## Biaxial strain in the (001) plane as a route to a target mean nearest-neighbour distance in Fe2Ni2N (P4/mmm)

To find the biaxial strain in the (001) plane that brings the mean nearest-neighbour distance of Fe2Ni2N (P4/mmm) to 2.032 Å within 0.001 Å, runs with MACE-MPA-0 in MACE are made at several settings. Runs could be performed at -2.4, -1.2, 0, +1.2 and +2.4 % and at no other settings.

The first run, at 0 %, gives 2.024 Å. The value so far was too low. Since stretching a crystal usually moves its atoms apart, the next run moved to +2.4 %, which gave 2.032 Å. The result falls within the tolerance, which concluded the search.